# Selecting among crystals that contain silicon by volume per atom

This memo describes a search among 11 crystals that contain silicon for a crystal whose volume per atom is 12.11 Å³, within 0.30 Å³. Each candidate is calculated in turn with PET-OMAD-S in UPET. The table below lists the mean atomic mass of each candidate, which is already known.

| candidate | structure | mean atomic mass (u) |
|---|---|---|
| Pd2SiGe | P2_1/m | 78 |
| Hf2SiGeO8 | I-4m2 | 49 |
| LaZn3Si2 | P6/mmm | 65 |
| MgSi2SnN4 | Cm | 32 |
| Al2Si | P-3m1 | 27 |
| ZrNb2PdSi4 | Pm | 62 |
| TiRu2Si | P4/mmm | 70 |
| NiPd2PtSi4 | Pm | 72 |
| SiC4 | R-3m | 15 |
| ZrCo6Si3Ge3 | P-6m2 | 57 |
| MgZnSi2O6 | R3 | 24 |

The selection is guided by a trend seen in earlier results for crystals that contain silicon: a higher mean atomic mass mostly comes with a larger volume per atom.

We start with SiC4, which gives 7.52 Å³. Since the value is too low, the next choice is Hf2SiGeO8, with a higher mean atomic mass of 49 u. The result is 11.12 Å³. A linear estimate from the last two results places the target near a mean atomic mass of 58 u. The closest remaining candidate is ZrCo6Si3Ge3 (57 u), which gives 12.25 Å³. This is the crystal the search was looking for.